Matching a required band gap within a set of crystals that contain nitrogen

The task: among 10 crystals that contain nitrogen, find one with a band gap of 1.44 eV, give or take 0.10 eV. Each candidate is calculated separately with r2SCAN, using the unnamed code.

We already know the mean atomic mass of every candidate, as listed below.

```
candidate    structure  mean atomic mass (u)
GaInN2          Pmc2_1                 53.14
Y5GaN6           P-6m2                 49.86
ZrHfN2          P4/nmm                 74.43
YAl2Ga3N6         P3m1                 36.34
B2PN              P3m1                 16.65
AlN        zinc blende                 20.49
GaIn2As2N         P3m1                 77.20
SiPN3             Amm2                 20.22
Zr2TiN3          P-3m1                 45.39
Ta2MoN3            P-6                 83.31
```

To choose the next candidate, we use a trend from earlier results for crystals that contain nitrogen: where the mean atomic mass is higher, the band gap is mostly smaller.

First up is ZrHfN2, with a result of 0.00 eV. This is too low, so a crystal with a lower mean atomic mass is chosen next: Y5GaN6, with a mean atomic mass of 49.86 u. It gives 1.38 eV. This crystal fits the target, and the search is done.